Calculations with LDA in VASP 6.6.1 seek the biaxial strain in the (001) plane at which the effective electron mass of Li2CN2 (I4/mmm) equals 0.655 mₑ, within 0.005 mₑ. Runs can be made at -3, -1.5, 0, +1.5 and +3 % only.

A first calculation at 0 % yields 0.698 mₑ. The result is too high. A second run at -1.5 % shows the direction. It gives 0.675 mₑ.

A linear estimate from the last two runs puts the target near -2.8 %. The closest setting is -3 %, which gives 0.656 mₑ. The value is within the tolerance of the target, so the search stopped.

The table below lists all runs described above, in the order in which they were made.

```
strain (%)  electron mass (mₑ)
0                        0.698
-1.5                     0.675
-3                       0.656
```